## Sr3SbAs (Pm-3m) and pressure: a step-by-step search for a wanted minimum direct gap

Here we search for the pressure that brings the minimum direct gap of Sr3SbAs (Pm-3m) to 0.398 eV, to within 0.006 eV. Each trial is a calculation with revTPSS in VASP. Only 0, 0.5, 1, 1.5 and 2 GPa are available as settings for the runs, and any answer must be chosen from among them.

At 0 GPa, the starting point of the search, the result is 0.330 eV. Since the first run sat at the edge of the available settings and its value was too low, all remaining candidates lie on one side. Of these, 0.5 GPa comes next, and it gives 0.363 eV. The last two runs define a straight line that crosses the target at around 1.03 GPa. At 1 GPa, the closest setting to that, the result is 0.395 eV. That result is close enough to the target, 0.398 eV, and the search ends after three runs.